Exercise: which of 10 crystals of three elements has a density of 2.336 g/cm³, within 0.200 g/cm³? The density is calculated with PBE in VASP, one candidate at a time. Known beforehand is the mean atomic mass of every candidate:

| candidate | structure | mean atomic mass (u) |
|---|---|---|
| TaW2N4 | P1 | 86.4 |
| ZnAuS3 | cubic perovskite | 71.7 |
| TiAl2N3 | P3m1 | 24.0 |
| AlB2N3 | P-62m | 15.1 |
| Lu4ZrO | F-43m | 134.5 |
| Be2CdS3 | P4/mmm | 37.8 |
| Na2BrF | R-3m | 36.2 |
| SrPb2N2 | P-3m1 | 106.0 |
| MgZr2N4 | Cmmm | 37.5 |
| Zr2TiC3 | P-3m1 | 44.4 |

For crystals of three elements, earlier results show that those with a higher mean atomic mass mostly have a higher density, so the choice follows mean atomic mass.

Candidate 1 is TiAl2N3, which gives 3.551 g/cm³. To bring the value down, we choose a lower mean atomic mass. AlB2N3 has 15.1 u and gives 2.218 g/cm³. The search ends here: this crystal is the one sought, after two runs.